Question: which of 12 crystals of space group Pmm2 has a volume per atom of 30.16 Å³, within 0.80 Å³? The volume per atom is calculated with r2SCAN in the unnamed plane-wave code, one candidate at a time.

For all candidates, the mean atomic mass is already available:

\begin{tabular}{lr}
\hline
candidate & mean atomic mass (u) \\
\hline
ZrVN2 & 42.5 \\
InBAsP & 57.9 \\
Zn3CdS4 & 54.6 \\
AlGaIn2AsP3 & 61.8 \\
ZrHf2Pb3O9 & 80.9 \\
HfTi2VO8 & 37.8 \\
MgZn2Te3 & 89.6 \\
Al5GaP6 & 32.5 \\
Ga2InAuSb4 & 117.3 \\
SrCaTiSnO6 & 39.0 \\
ZrHf2TiO8 & 52.0 \\
In3Cu2Ag2Sn & 100.8 \\
\hline
\end{tabular}

For crystals of space group Pmm2, a higher mean atomic mass has mostly gone with a larger volume per atom in earlier results, and the choice follows this.

The first candidate is AlGaIn2AsP3. Its volume per atom comes out as 23.54 Å³. The value falls short of the target, so the choice moves to a higher mean atomic mass. ZrHf2Pb3O9 (80.9 u) gives 14.40 Å³. ZrHf2Pb3O9 does not follow the guide, as its result moved away from the target. So more than mean atomic mass matters, and the search continues. To raise the result, the next crystal has a higher mean atomic mass: Ga2InAuSb4, 117.3 u, giving 30.33 Å³. That is the crystal we were looking for, found after three runs.